**Which share of Sc replaced by Al gives Sc3InN4 (C2/m) the wanted volume per atom**

The target is a volume per atom of 9.64 Å³ for Sc3InN4 (C2/m), within 0.10 Å³, and the setting to find is the share of Sc replaced by Al. The runs used PET-OMat-S in UPET 0.3.1. We can only run the calculations at 0, 33.3, 66.7 and 100 %.

The first setting is 66.7 %. The result is 10.48 Å³. Since the result is too high and a single run shows no direction, I ran 33.3 % next. It gives 11.16 Å³. That moved away from the target. Going to the other side, at 100 %, gives 9.63 Å³. This lies within the tolerance of the target, which ends the search.